The aim is to find the biaxial strain in the (11-20) plane at which Zn3Cd2S5 (R3m) reaches a mean nearest-neighbour distance of 2.352 Å, to within 0.002 Å. We use Stillinger-Weber calculations, run in LAMMPS. Calculations are only available at the following settings: -3, -2, -1 and 0 %.

To begin with, we calculate at −2 % and get 2.348 Å.

So far the result is too low. We know that stretching a crystal usually moves its atoms apart, and that points the search toward −1 %. The run with −1 % gave 2.359 Å. The search ends without a match. Results for −2 % and −1 %, two neighbouring settings, fall on either side of 2.352 Å, and neither is close enough. The nearest is −2 %, which gave 2.348 Å. Interpolating linearly between them gives about −1.6 % for the target.